Calculations with PBEsol in SIESTA are used to find the biaxial strain in the (001) plane at which the maximum zone-centre phonon frequency without LO shift of BaTiO3 (P4mm) is 502 cm⁻¹, within 2 cm⁻¹. The available runs are restricted to -1.5, -0.75, 0, +0.75 and +1.5 %, and no intermediate settings can be computed.

The search begins at 0 %, where the value is 513 cm⁻¹.

This is too high, and a single run does not show in which direction to move. A second run is therefore made at +1.5 %, giving 496 cm⁻¹.

From a linear estimate based on the last two runs, the target lies at about +0.97 %. The next run is therefore made at +0.75 %, the nearest available setting, and gives 503 cm⁻¹.

With this result inside the tolerance, the search ends.